The aim is to find the share of Si replaced by Ge at which the longitudinal speed of sound of Si (diamond) reaches 9.17 km/s, within 0.20 km/s. Calculations with r2SCAN+rVV10 in VASP 6.6.1 answer this. Only the settings 0, 25, 50, 75 and 100 % were available for the runs.

The first run, at 25 %, gives 7.59 km/s. This is too low. One run does not show which direction to go, so a second run is made at 50 %. It gives 6.63 km/s. The direction of the last step was wrong. A run at 0 %, on the other side, yields 9.05 km/s. This is close enough to the target value of 9.17 km/s. The search therefore ends.